## Searching crystals that contain indium for a target Debye temperature

Calculations with VASP at the PBE level are applied to 16 crystals that contain indium, one at a time, to find a crystal whose Debye temperature is 354 K within 10 K. Earlier calculations provide the volume per atom for every candidate, as summarised below.

<table>
<tr><th>candidate</th><th>structure</th><th>volume per atom (Å³)</th></tr>
<tr><td>Sc5InN6</td><td>R32</td><td>13.8</td></tr>
<tr><td>InBN2</td><td>P-4m2</td><td>10.2</td></tr>
<tr><td>AlGa2InO6</td><td>P-3m1</td><td>11.1</td></tr>
<tr><td>ScInN2</td><td>P-4m2</td><td>15.3</td></tr>
<tr><td>ZnIn2O4</td><td>spinel</td><td>13.3</td></tr>
<tr><td>GaIn2As3</td><td>P3m1</td><td>27.7</td></tr>
<tr><td>ScInN2</td><td>Pmmn</td><td>12.3</td></tr>
<tr><td>Ga2InBSb4</td><td>P3m1</td><td>28.5</td></tr>
<tr><td>ScAl2InN4</td><td>I-4</td><td>12.8</td></tr>
<tr><td>Al3InP4</td><td>P-43m</td><td>22.1</td></tr>
<tr><td>AlIn</td><td>R-3m</td><td>22.3</td></tr>
<tr><td>ScInO3</td><td>R32</td><td>12.6</td></tr>
<tr><td>AlInCu2O4</td><td>C2/m</td><td>12.3</td></tr>
<tr><td>In2PN</td><td>Pmc2_1</td><td>20.8</td></tr>
<tr><td>AlInS3</td><td>R32</td><td>20.1</td></tr>
<tr><td>Y2ScInN4</td><td>Pmmm</td><td>13.6</td></tr>
</table>

The choice of candidates was guided by earlier results for crystals that contain indium, in which a larger volume per atom is mostly accompanied by a lower Debye temperature. AlGa2InO6 is taken as the first candidate and yields 532 K. Because the last value is too high, AlInS3 is chosen next for its larger volume per atom of 20.1 Å³, yielding 359 K. The crystal thus satisfies the requirement, and the search concluded after two runs.